# Finding a crystal with a given formation energy among crystals that contain hafnium

We search 11 crystals that contain hafnium for one with a formation energy of −3.411 eV/atom, within 0.100 eV/atom, computing candidates one by one with r2SCAN in VASP 6.6.1. Known values of mean atomic mass for all candidates:

```
candidate	structure	mean atomic mass (u)
HfTiNbN3	P-3m1	60.2
ZrHf3Nb2N6	P3m1	74.7
Hf2SiPbO8	Pm	60.0
Hf3TaSi8	C222	78.4
HfWC2	P-6m2	96.6
HfGe3O8	I4/mmm	43.7
Hf2TiVMo8	P-4m2	101.9
ZrHfGe2O8	P2	45.2
BaHf2PbO6	P4/mmm	79.8
HfTi2NbO8	Cmmm	41.3
HfPt7Si8	Pm	110.5
```

Guiding the search is a trend seen earlier in crystals that contain hafnium, whose members with a higher mean atomic mass mostly show a higher formation energy.

The first candidate is Hf3TaSi8, with a formation energy of −0.469 eV/atom. Too high. Moving to a lower mean atomic mass, we try HfTi2NbO8 (41.3 u) and get −3.342 eV/atom. This crystal is the one sought, so the search ends after two runs.